The question for AlWN2 (P3m1) is at which thickness of a film with (11-20) faces its surface energy reaches 1.020 J/m², within 0.009 J/m². We answer it with SevenNet-0 calculations in SevenNet. Runs exist for 4.5, 6, 7.5 and 9 Å and for no other settings, so the question has to be answered on this grid.

We start at 9 Å and obtain 0.967 J/m².

Since the first run, made at the end of the range, gave a value that was too low, every setting that could raise it lies on the same side. We take 7.5 Å next and find 1.020 J/m².

At 7.5 Å the result is 1.020 J/m², which meets the target of 1.020 J/m² after two runs.